# Screening of crystals of space group R-3m that contain chlorine for a target density

Among 9 crystals of space group R-3m that contain chlorine, a crystal with a density of 2.8 g/cm³ within 0.1 g/cm³ is sought. The candidates are calculated one after another with PET-MAD-S 1.6 in UPET.

The table below lists the known mean atomic mass of each candidate.

| candidate | mean atomic mass (u) |
|---|---|
| Ca2NCl | 32 |
| BaMgCl2F2 | 45 |
| K4TaGaCl12 | 46 |
| AgAuCl2 | 94 |
| Na4TlBrCl4 | 52 |
| Ag2ClF | 68 |
| BaSrCl2F2 | 56 |
| K4BrCl3 | 43 |
| LaTaP2Cl2 | 75 |

Among crystals of space group R-3m that contain chlorine, a higher mean atomic mass has been found in earlier results to go mostly with a higher density, and the selection was guided accordingly.

The first crystal examined is Ag2ClF, and its density is 6.4 g/cm³.

The result lies above the target. Accordingly, K4BrCl3, whose mean atomic mass of 43 u is lower, is calculated next and gives 2.2 g/cm³.

From a straight line through the last two points, the target is expected near a mean atomic mass of 47 u. Among those remaining, K4TaGaCl12 (46 u) is nearest, and its calculation gives 2.8 g/cm³.

This crystal meets the target within the tolerance and is thus the one being looked for.